**Screening crystals that contain phosphorus by band gap**

The search covers 12 crystals that contain phosphorus. The goal is a band gap within 0.2 eV of 1.1 eV, computed with PBE in SIESTA for one candidate after another. The geometries come from a prior relaxation with PBEsol. The mean atomic mass of each candidate is known in advance and given below.

| candidate | structure | mean atomic mass (u) |
|---|---|---|
| NaPH4O5 | P2_1/m | 12.5 |
| K4ZnP2 | R-3m | 40.5 |
| Al8AsP7 | Cm | 31.7 |
| ScMnNi2P2 | Pmc2_1 | 46.5 |
| AlPO4 | P3_121 | 20.3 |
| LiCdPO4 | Pnma | 30.6 |
| Ga4SbAs2P | R3m | 72.7 |
| LaIrP | I4_1md | 120.7 |
| GaB6P7 | R3m | 25.1 |
| AlInAsP | P3m1 | 61.9 |
| Al5InP6 | Cm | 36.3 |
| Al7AsP6 | Cm | 32.1 |

The choice follows a trend from earlier results for crystals that contain phosphorus: where the mean atomic mass is higher, the band gap is mostly smaller.

1. The first calculation, for ScMnNi2P2, gives a band gap of 0.0 eV.
2. This is too low, so the next candidate has a lower mean atomic mass: LiCdPO4, at 30.6 u. It gives 3.4 eV.
3. A linear estimate from the last two results places the target near a mean atomic mass of 41.4 u. The closest candidate left is K4ZnP2, at 40.5 u, which yields 1.1 eV.

This crystal is the one that was looked for, so the search ends after three runs.